Matching a target minimum direct gap among crystals that contain aluminium

The search looked for a minimum direct gap of 0.9 eV, within 0.2 eV, among 16 crystals that contain aluminium. Each candidate was calculated in turn in FLEUR at the PBEsol level. Before these calculations, all structures had been relaxed with PBE.

For all candidates, the mean atomic mass was known beforehand:

| candidate | structure | mean atomic mass (u) |
|---|---|---|
| ScAlO3 | R32 | 23.99 |
| Al3InAsP3 | Pmm2 | 45.45 |
| AlP | wurtzite | 28.98 |
| Sc2Al3BiO9 | Cmmm | 34.92 |
| AlSb | wurtzite | 74.37 |
| AlIn3N4 | Pm-3m | 53.43 |
| AlGaO3 | R-3 | 28.94 |
| YSc2AlN4 | P4mm | 32.73 |
| BaHfAl2O6 | P4/mmm | 46.58 |
| AlCuSiSe4 | I-4 | 62.07 |
| YScAl2O6 | P-3m1 | 28.38 |
| Al2AsP | P3m1 | 39.96 |
| Al2InAs3 | P3m1 | 65.59 |
| MgAlInO4 | R3m | 32.87 |
| Al3P2N | I-4m2 | 26.15 |
| Al2O3 | R-3 | 20.39 |

The choice of candidates followed earlier results for crystals that contain aluminium, in which a higher mean atomic mass mostly came with a smaller minimum direct gap. YScAl2O6 was calculated first. Its minimum direct gap was 4.0 eV. To bring the value down, AlCuSiSe4 was calculated next, its mean atomic mass being 62.07 u and thus higher. The result was 1.6 eV. From the last two results, a straight line gave a mean atomic mass of about 71.90 u for the target. AlSb, at 74.37 u, was the nearest remaining crystal and gave 0.9 eV. This was the crystal sought, and the search ended after three runs.